We searched for the share of As replaced by P at which AlGaIn2As4 (Pmm2) had a lattice parameter b of 8.0764 Å, allowing a deviation of 0.0200 Å. All runs used PBE in VASP 6.6.1. We could only run calculations at 0, 25, 50, 75 and 100 %, so we limited the search to these settings.

As a starting point we chose 50 %. The result was 8.2768 Å. Too high. One run did not tell us the direction, so we made a second one at 100 % and got 8.0874 Å. The value lay within the tolerance, and the search was complete after two runs.